Setting the biaxial strain in the (001) plane to reach a wanted reflectance at 589 nm for PbO2 (rutile)

The task: find the biaxial strain in the (001) plane at which PbO2 (rutile) has a reflectance at 589 nm of 20.32 %, give or take 0.08 %. Each trial is an SCAN+rVV10 calculation run in VASP. Keep in mind that results can be obtained for 0, +1, +2 and +3 % only, so those are the settings we can check.

Run one is at 0 % and yields 19.29 %.

We began at one end of the range and got a value below the target. The search can only continue in one direction now. Trying +2 % gives 20.29 %.

That is close enough to the target of 20.32 %, and we can stop.